**Searching crystals of two elements for a chosen density**

In this example, the question is which of 10 crystals of two elements has a density of 15.7 g/cm³, within 0.5 g/cm³. We calculate the density for one candidate at a time, using PBEsol in VASP.

The following table shows the mean atomic mass of each candidate, known in advance.

| candidate | structure | mean atomic mass (u) |
|---|---|---|
| AlNi3 | Fmm2 | 51 |
| MgTe | zinc blende | 76 |
| BeB2 | P6/mmm | 10 |
| TiAl | rock salt | 37 |
| Ir3Os | Cu3Au type | 192 |
| SnO2 | Pnnm | 50 |
| CdSe | P6_3/mmc | 96 |
| SnTe | CsCl type | 123 |
| Ge7Sn | P-43m | 78 |
| CdTe | P6_3/mmc | 120 |

Here a trend helps: among crystals of two elements, a higher mean atomic mass mostly goes with a higher density, according to earlier results. This guides which candidate to try next.

First on the list is MgTe, which gives a density of 3.8 g/cm³. That falls short, so the next candidate is Ir3Os, with a higher mean atomic mass of 192 u. Its result is 22.7 g/cm³. Because the result is too high, we choose SnTe, whose mean atomic mass of 123 u is lower. Its result is 7.5 g/cm³. So far the search has not found a match. From the results and the rule that guided the search, the crystal we want should have a mean atomic mass between 123 u and 192 u, yet none of the remaining candidates falls in that range. The closest result came from Ir3Os, with 22.7 g/cm³.